The aim is to find the share of Ge replaced by Se at which the lattice parameter c of GeO2 (rutile) reaches 2.8911 Å, within 0.0030 Å. Calculations with HSE06 in the unnamed plane-wave code are used. The available settings are limited to 0, 6.25, 12.5 and 25 %.

We start at 0 % and obtain 2.8621 Å. With the value of the first run too low at the extreme setting, the search can proceed in one direction only. It continues with 6.25 %, giving 2.8811 Å.

The last step went the right way but not far enough, so 25 % is next. It gives 2.9364 Å. Fitting a straight line to the last two runs puts the target near 9.6 %. At 12.5 %, the nearest available setting, the result is 2.8976 Å. No available setting reaches the target of 2.8911 Å within tolerance. The results for the neighbouring settings 6.25 % and 12.5 % bracket it, but neither is close enough. The closest is 12.5 %, with 2.8976 Å, and a straight line between the two results reaches the target at about 10.0 %.